For CdS (zinc blende), we seek the share of S replaced by Te at which the mean nearest-neighbour distance equals 2.6540 Å within 0.0100 Å, using PBEsol calculations in VASP. For reference, the available settings are 0, 25, 50, 75 and 100 %, and no others.

Starting at 100 %, the calculation gives 2.8114 Å.

A value above the target at the outermost setting leaves settings on one side only. The next, 75 %, yields 2.6591 Å.

The result meets the target within the tolerance, which ends the search after two runs.